Which of 9 crystals of space group P4mm has a maximum zone-centre phonon frequency without LO shift of 823.3 cm⁻¹, within 30.0 cm⁻¹? The maximum zone-centre phonon frequency without LO shift is calculated for one candidate at a time with PBEsol in SIESTA. Earlier calculations give the following volumes per atom for the candidates.

```
candidate   volume per atom (Å³)
WMoO6                     13.970
ZnAlCd                    17.905
ZnAlPb                    22.007
Re2MoSeO12                14.234
NaAsPI                    29.279
TiAlCoCu                  12.651
PbTiO3                    12.362
TiGeO3                    12.287
NaBiBr2F2                 19.316
```

In earlier results for crystals of space group P4mm, those with a larger volume per atom mostly showed a lower maximum zone-centre phonon frequency without LO shift. Candidates are chosen with this in mind.

Starting with ZnAlPb, the result is 239.0 cm⁻¹. Since the value is too low, PbTiO3 follows, with its smaller volume per atom of 12.362 Å³. The result is 585.6 cm⁻¹. Too low, so the search turns to a smaller volume per atom, choosing TiGeO3 (12.287 Å³), which gives 804.8 cm⁻¹. The search ends here, as this crystal fulfils the requirement.